Aim: among 13 crystals that contain phosphorus, find one with a band gap of 1.505 eV (tolerance 0.060 eV). Each candidate is calculated in turn with PBEsol, using VASP. Geometries: taken from a prior relaxation with LDA.

Before starting, the mean atomic mass of each crystal is available, as follows.

| candidate | structure | mean atomic mass (u) |
|---|---|---|
| Ba2PCl | R-3m | 85.27 |
| Mn2P2O7 | P2_1/c | 25.80 |
| NaAg2PS4 | I-42m | 49.74 |
| AlGa2P3 | P3m1 | 43.23 |
| WP2O6 | Cmce | 37.98 |
| In4AsP3 | Amm2 | 78.39 |
| TaWMoP3 | P3m1 | 92.28 |
| Al2GaP3 | P3m1 | 36.10 |
| Mn2P2O7 | C2/m | 25.80 |
| TaFeP | Pnma | 89.26 |
| Ga2In2P3F3 | R3 | 51.90 |
| Al4AsP3 | Amm2 | 34.47 |
| Ru2PS2Br | P2_1 | 62.86 |

Earlier results for crystals that contain phosphorus show that those with a higher mean atomic mass mostly have a smaller band gap. Used this to choose the next candidate.

Run 1: Ga2In2P3F3, with a band gap of 0.000 eV.

That is below the target. Moved to a lower mean atomic mass with Mn2P2O7 (C2/m), at 25.80 u. Result: 1.506 eV.

This crystal meets the target of 1.505 eV. Search ended after two runs.